Which of 8 crystals of space group P4_2/nmc has a Young's modulus of 14.4 GPa, within 1.0 GPa? We calculate the Young's modulus with r2SCAN+D3(BJ) in the unnamed plane-wave code, one candidate at a time. We already know the mean nearest-neighbour distance of every candidate from earlier calculations. Here they are.

```
candidate  mean nearest-neighbour distance (Å)
GeS2                                    2.2345
ZnI2                                    2.6222
SnTe2                                   2.7812
HgI2                                    2.8247
CuI2                                    2.5348
SiS2                                    2.1469
MgI2                                    2.7400
SnS2                                    2.4141
```

Earlier results for crystals of space group P4_2/nmc give a useful rule. A larger mean nearest-neighbour distance mostly comes with a lower Young's modulus. So the mean nearest-neighbour distance guides the choice.

First candidate: SnTe2. Result: 25.2 GPa. This is too high. So the next crystal should have a larger mean nearest-neighbour distance. We take HgI2, with mean nearest-neighbour distance 2.8247 Å. It gives 14.3 GPa. This crystal meets the target of 14.4 GPa. The search ends after two runs.